Among 13 crystals of space group Cm, a crystal with a minimum optical phonon frequency of 130.97 cm⁻¹, within 3.00 cm⁻¹, was sought. Candidates were calculated one after another using PET-OMat-S in UPET 0.3.1. Earlier calculations had already given volume per atom for every candidate. These values are listed below.

| candidate | volume per atom (Å³) |
|---|---|
| TaAl2SbO8 | 12.1 |
| Zn6TeSe3S2 | 23.3 |
| NbVAs4 | 17.4 |
| AlGaW2S8 | 19.2 |
| Nb3Co6NiW3 | 13.3 |
| Al8GaInAs10 | 24.1 |
| TaCr5N6 | 8.6 |
| MgZnCd2Te4 | 34.1 |
| CoNi7SiGe7 | 13.4 |
| InB4P5 | 13.9 |
| HfIn2GeO7 | 14.5 |
| MgNbVO6 | 12.3 |
| Ti2MoSi5Ge | 14.4 |

In earlier results for crystals of space group Cm, a lower minimum optical phonon frequency was mostly found where the volume per atom was larger. This trend guided the search. The first calculation, for Nb3Co6NiW3, gave 85.12 cm⁻¹. The value was too low. The search moved to a smaller volume per atom with TaCr5N6 (8.6 Å³), which gave 132.60 cm⁻¹. This crystal was accepted as the one sought, which ended the search.